Identifying one of the crystals of four elements with a specified shear modulus

The task is to find which of 11 crystals of four elements has a shear modulus of 29 GPa, within 4 GPa. The shear modulus is calculated for one candidate at a time with PET-OMat-S in UPET 0.3.1. The table below lists the volume per atom of the candidates, taken from previous calculations.

```json
[
  {"candidate": "Hf2Ti3B2C3", "structure": "Cm", "volume per atom (Å³)": 11.750},
  {"candidate": "NaTaH3O", "structure": "P-1", "volume per atom (Å³)": 11.713},
  {"candidate": "HfNb2WSi4", "structure": "Pm", "volume per atom (Å³)": 15.624},
  {"candidate": "K2TaBiO6", "structure": "P4/mmm", "volume per atom (Å³)": 14.274},
  {"candidate": "TiCoCuAg", "structure": "P4mm", "volume per atom (Å³)": 14.185},
  {"candidate": "Ti4ZnSnC2", "structure": "P-6m2", "volume per atom (Å³)": 14.491},
  {"candidate": "HfTi2C2N", "structure": "P-3m1", "volume per atom (Å³)": 10.791},
  {"candidate": "HfTiTaAl9", "structure": "Fmm2", "volume per atom (Å³)": 16.350},
  {"candidate": "Nb2CoCuSn2", "structure": "P3m1", "volume per atom (Å³)": 17.241},
  {"candidate": "Zr2Hf3TiN6", "structure": "P2/m", "volume per atom (Å³)": 11.541},
  {"candidate": "Mg2Pb3Se2S3", "structure": "R3m", "volume per atom (Å³)": 24.337}
]
```

Among crystals of four elements, a larger volume per atom has in earlier results mostly gone with a lower shear modulus, and the selection is made accordingly.

The first calculation, for K2TaBiO6, yielded 91 GPa.

Too high. Following the rule of thumb, Nb2CoCuSn2 was chosen next for its larger volume per atom of 17.241 Å³, and it gave 54 GPa.

As the value is too high, the search moved to a larger volume per atom, choosing Mg2Pb3Se2S3 (24.337 Å³). The calculation gave 27 GPa.

The result matches the target of 29 GPa, so this is the crystal that was looked for. The search took three runs.